# Finding the pressure that gives H3C3S (P2_1/c) the wanted minimum direct gap

The aim is to find the pressure at which H3C3S (P2_1/c) has a minimum direct gap of 1.459 eV, to within 0.030 eV. Each run uses optB88-vdW in VASP. The geometries come from an earlier relaxation with r2SCAN+D3(BJ). The accessible settings are limited to 0, 2, 4, 6 and 8 GPa.

The first run, at 8 GPa, gives 0.806 eV. A value too low at the extreme setting leaves settings on one side only. Of these, 4 GPa comes next. Its result is 1.043 eV. The target has not yet been reached in this direction, so 2 GPa, further along, is tried next and gives 1.208 eV. A linear estimate from the last two results puts the target near -1.0 GPa. The closest setting available, 0 GPa, gives 1.449 eV. The target was 1.459 eV. This result is within the tolerance, so no further run is needed.